We look among 11 crystals of three elements for one with a formation energy of -0.606 eV/atom, within 0.090 eV/atom. The formation energy is calculated for one candidate at a time, with LDA in VASP 6.6.1. Earlier calculations give the mean nearest-neighbour distance of each candidate:

```
candidate	mean nearest-neighbour distance (Å)
Na2SiO3 (Cmc2_1)	1.829
In2AgBi (P4/mmm)	3.033
NbAlOs2 (Heusler)	2.667
LaLuO3 (P3m1)	2.238
WMoN2 (Pmm2)	2.152
GeSnO3 (Amm2)	1.954
ZnGeO3 (R-3)	1.888
TiNbN2 (P2/m)	2.108
YIn3O6 (R3)	2.125
LiPt2Ge (Heusler)	2.588
NbCuO3 (R-3c)	1.938
```

For crystals of three elements, mean nearest-neighbour distance and formation energy mostly rise together in earlier results. A larger mean nearest-neighbour distance therefore suggests a higher formation energy. A first calculation, for TiNbN2, gives -1.821 eV/atom. Since the value is too low, we try LiPt2Ge. Its mean nearest-neighbour distance of 2.588 Å is larger. The result is -0.570 eV/atom. LiPt2Ge meets the target of -0.606 eV/atom with -0.570 eV/atom. This took two runs.